## Target mean nearest-neighbour distance among crystals that contain zirconium

We screen 13 crystals that contain zirconium for a mean nearest-neighbour distance of 2.60 Å, within 0.04 Å, calculating one candidate after another with LDA in GPAW 26.7.0. Each candidate's mean atomic mass is already available, as listed below.

```
candidate      structure  mean atomic mass (u)
Ba4ZrSnO8           C2/m                 63.37
ZrHfTi2O8           C222                 41.12
ZrPdSn      half-Heusler                105.45
Zr3N4              Fd-3m                 47.10
ZrTiSi2           Pmc2_1                 48.82
ZrGeO4            I4_1/a                 37.98
Ba2ZrO4           I4/mmm                 61.41
ZrRhAs      half-Heusler                 89.69
Ca2ZrSnO6          Fm-3m                 38.61
ZrSiO4              Amm2                 30.55
BaZr2PbO6           Cmmm                 62.30
Zr5TaSi2C4         P-3m1                 61.77
ZrSi                Cmmm                 59.65
```

The choice is guided by earlier results for crystals that contain zirconium: where the mean atomic mass is higher, the mean nearest-neighbour distance is mostly larger as well.

The mean nearest-neighbour distance of ZrSiO4, the first candidate, comes out as 1.70 Å. Since the value falls short of the target, ZrRhAs follows, with a higher mean atomic mass (89.69 u) and a result of 2.60 Å. ZrRhAs gives 2.60 Å and so meets the target, after two runs.